Which of the films that contain sulfur has the work function we want

The task is to find, among 11 films that contain sulfur, a crystal with a work function of 5.724 eV, to within 0.050 eV, calculating one candidate at a time with PBEsol in VASP. To start with, this is the mean nearest-neighbour distance of each candidate from earlier calculations:

| candidate | crystal structure | film | mean nearest-neighbour distance (Å) |
|---|---|---|---|
| ZnNiS4(010) | P2_1/c | 5.7 Å | 2.18 |
| TiNbS4(010) | Cmmm | 8.4 Å | 2.35 |
| NiSbS(001) | P2_13 | 11.7 Å | 2.35 |
| Ti3Nb3S2O10(100) | – | 10 Å, S at the surface | 2.00 |
| RuSbS(001) | P2_1/c | 5.7 Å | 2.38 |
| W2SO3(100) | – | 10 Å, S at the surface | 2.00 |
| Mo3Si3S2O10(100) | – | 10 Å, S at the surface | 1.86 |
| CoNiS2(10-10) | P-3m1 | 5.8 Å | 2.23 |
| Ag3SO3(010) | – | 9 Å, S at the surface | 2.07 |
| Ta4SeS(110) | P4mm | 7.1 Å | 2.57 |
| EuS(001) | – | 9 Å, Eu at the surface | 2.82 |

Among earlier results for films that contain sulfur, those with a larger mean nearest-neighbour distance mostly have a smaller work function, so that is what guides the choice here.

First up is Ta4SeS(110), which gives 4.182 eV.

The value is too low. The next choice is therefore Ag3SO3(010), which has a smaller mean nearest-neighbour distance of 2.07 Å, and its result is 5.751 eV.

That matches the target of 5.724 eV, so this is the crystal the search was after.